For Cs2O (R-3m), we look for the biaxial strain in the (0001) plane that gives a maximum zone-centre phonon frequency without LO shift of 297.8 cm⁻¹ within 2.0 cm⁻¹, using PBEsol calculations in Quantum ESPRESSO. Runs are possible only at -1.5, 0, +1.5 and +3 %, and the search therefore stays within this set.

At 0 %, the first calculation yields 288.0 cm⁻¹. This is too low, and one run does not show which way to go, so we make a second run at +3 %. It gives 263.9 cm⁻¹.

A linear estimate from the last two runs places the target near -1.2 %. We run at -1.5 %, the closest setting available, and obtain 299.1 cm⁻¹. This is close enough to the target of 297.8 cm⁻¹, and the protocol ends after three runs.